Adjusting share of O replaced by P to reach a chosen lattice parameter b in Ta2O5 (Cmmm)

Goal: a lattice parameter b of 15.275 Å (within 0.100 Å) for Ta2O5 (Cmmm), to be reached by adjusting the share of O replaced by P. All runs used PBE in Quantum ESPRESSO 7.5. Only the settings 0, 5, 10 and 20 % were available for runs.

Started at 0 %. Result: 13.139 Å. The first run had used a setting at one end of the range, and its result was too low. Only settings on one side were left, so 5 % came next. It gave 14.036 Å.

From a straight line through the last two points, the target lay at about 11.9 %. At 10 %, the nearest available setting, the result was 14.963 Å. The change went toward the target but did not reach it. A run further on, at 20 %, gave 15.292 Å. The search ended here, since the result was inside the tolerance. Total: four runs.